Which biaxial strain in the (001) plane gives Bi2SeO2 (I4/mmm) a minimum optical phonon frequency of 35 cm⁻¹, to a tolerance of 3 cm⁻¹? Runs with PBEsol in VASP 6.6.1 settle the question. The settings open to calculation are restricted to -1.6, -0.8, 0, +0.8 and +1.6 %.

A first run at 0 % gives 56 cm⁻¹.

Since the result is too high and its trend with the setting is not yet known, a further run follows at -1.6 %, with 64 cm⁻¹.

The change moved away from the target, and +0.8 %, in the opposite direction, is tried next, giving 44 cm⁻¹.

Drawing a straight line through the two latest results gives roughly +1.88 %. The run is made at +1.6 %, the nearest available, and returns 28 cm⁻¹.

Between the adjacent settings +0.8 % and +1.6 % the result passes through the target of 35 cm⁻¹, but neither value is within the tolerance. The best available is +1.6 %, at 28 cm⁻¹. By linear interpolation the target would be reached at about +1.25 %.